At which biaxial strain in the (0001) plane does the density of Y2Se2S (P-6m2) reach 4.05 g/cm³, within 0.01 g/cm³? Calculations with SCAN in GPAW answer this. The available settings are -1, 0, +1 and +2 %. Runs at other settings are not possible.

The first run, at 0 %, gives 4.12 g/cm³. It is known that stretching a crystal usually lowers its density. As the value so far is too high, +2 % is chosen next and yields 3.98 g/cm³. The linear estimate from the last two runs is about +1.0 %. The next run uses the nearest available setting, +1 %, and gives 4.05 g/cm³. The result lies within the tolerance of the target, and the search stops after three runs.